We search for the biaxial strain in the (001) plane that brings the mean nearest-neighbour distance of AlGaIn2As3P (Cm) to 2.4635 Å within 0.0010 Å, using PBEsol in the unnamed plane-wave code. We can run calculations only at -1.2, 0, +1.2 and +2.4 %.

We start at 0 % and obtain 2.4531 Å. The current result is too low, and stretching a crystal usually moves its atoms apart. The search therefore tries +2.4 % next and obtains 2.4732 Å. A linear estimate from the last two results points to roughly +1.2 %, so the next run goes to +1.2 %, the closest available setting, and returns 2.4630 Å. This lies within the tolerance around the target of 2.4635 Å, so the search stops after three runs.